Here is a search problem. Which of these 8 point defects in crystals that contain rhenium has a defect formation energy of 1.95 eV to within 0.20 eV? We answer it with VASP at the rev-vdW-DF2 level, one candidate after another.

The table below lists the maximum shift of a host atom of each candidate, known from earlier calculations.

| candidate | crystal structure | defect | max. shift of a host atom (Å) |
|---|---|---|---|
| NbReW2S8 | Pmm2 | S vacancy (site 4 of 4), cell of 23 atoms | 0.05 |
| ReNCl4 | I4 | N vacancy, cell of 23 atoms | 0.50 |
| ReMo3S8 | Pmm2 | S vacancy (site 4 of 4), cell of 23 atoms | 0.16 |
| ReWMo2S8 | Pmm2 | S-on-Mo antisite (site 1 of 2), cell of 24 atoms | 0.13 |
| VReMo2S8 | Pmm2 | Mo vacancy (site 2 of 2), cell of 23 atoms | 0.13 |
| ReMoSn2S8 | Pmm2 | Sn-on-S antisite (next to 1 Mo and 2 Sn), cell of 24 atoms | 1.12 |
| TaReMo2S8 | Pmm2 | S vacancy (site 2 of 4), cell of 23 atoms | 0.05 |
| Ag2ReCl6 | R-3 | Ag vacancy, cell of 35 atoms | 0.21 |

Earlier results for point defects in crystals that contain rhenium show that those with a larger maximum shift of a host atom mostly have a lower defect formation energy. We use this to guide the choice.

As a first try we take the Ag vacancy in Ag2ReCl6. The calculated defect formation energy is 0.35 eV. This is too low, so a crystal with a smaller maximum shift of a host atom is chosen next: the S vacancy in NbReW2S8, with a maximum shift of a host atom of 0.05 Å. It gives 3.45 eV. Too high a result points to a larger maximum shift of a host atom, and the S vacancy in ReMo3S8, at 0.16 Å, is calculated next, yielding 1.95 eV. That matches the target of 1.95 eV, so the search ends with this crystal.